## Reaching a target electron affinity in Sn3Se4S2 (single layer) by varying the share of Sn replaced by Ge

Which share of Sn replaced by Ge gives Sn3Se4S2 (single layer) an electron affinity of 5.531 eV, within 0.020 eV? We find out by calculation with r2SCAN+D3(BJ) in VASP. The geometries come from an earlier relaxation with PBEsol. Only the settings 0, 33.3, 50 and 83.3 % are open to us.

The starting point is 33.3 %. There the value is 5.431 eV. This value is too low. One run does not show which way to go. So a second run is made at 50 %, and it gives 5.500 eV. The value moved toward the target but did not reach it. We continue to 83.3 %, which gives 5.581 eV. 50 % and 83.3 % are neighbouring settings. The target of 5.531 eV lies between their results. Neither result is within the tolerance. The closest run is 50 %, at 5.500 eV. A straight line between the two results reaches the target at about 63 %.

The runs above are summarized in the table below. They appear in the order in which they were made.

```
share replaced (%)  electron affinity (eV)
33.3                                 5.431
50                                   5.500
83.3                                 5.581
```